This entry looks for the strain along [0001] under uniaxial stress at which GeS (R3m) has a volume per atom of 19.34 Å³, within 0.02 Å³. The runs use PBEsol in VASP. The choice of setting is limited to -2, -1, 0, +1 and +2 %.

First run: 19.44 Å³ at +1 %. The last result was too high. The choice of the next setting follows from the fact that stretching a crystal usually gives it more volume. That setting is 0 %. It yields 19.33 Å³.

That is within the allowed distance from 19.34 Å³. The search is complete. The setting for exactly 19.34 Å³ is about +0.09 %, by interpolation between runs.